This section finds the share of Se replaced by S at which Ag4TeSe5 (I4/m) has a density of 6.07 g/cm³, within 0.05 g/cm³. The runs use PET-OMat-S in UPET. Runs are available only at 0, 40, 60, 80 and 100 %.

The first setting is 40 %. It gives 6.70 g/cm³. The value is too high. The direction is not yet known. A second run at 60 % gives 6.52 g/cm³. The last step went the right way, but not far enough. The next run is at 100 %, further on. It gives 6.05 g/cm³. This lies close enough to the target of 6.07 g/cm³. The search stops after three runs. Interpolation between the runs puts the exact value of 6.07 g/cm³ at about 98.3 %.